The aim is to find the pressure at which the volume per atom of La2TeS2 (I4/mmm) reaches 26.7 Å³, within 0.2 Å³. Calculations with PBEsol in VASP 6.6.1 are used to answer this. At settings other than 0, 2, 4 and 6 GPa, no runs could be done.

The search begins at 0 GPa, and the result there is 29.0 Å³. Up to this point the value was too high. It is known that pressure lowers the volume per atom, so the search moved to 2 GPa and obtained 27.7 Å³. A linear estimate from the last two runs puts the target at about 3.5 GPa, so the next run is at 4 GPa, the nearest setting available. It gives 26.6 Å³. The difference from the target is within the tolerance, and the search was complete after three runs.

For reference, the runs above are listed in the table below in the order they were performed.

```
pressure (GPa)  volume per atom (Å³)
0                               29.0
2                               27.7
4                               26.6
```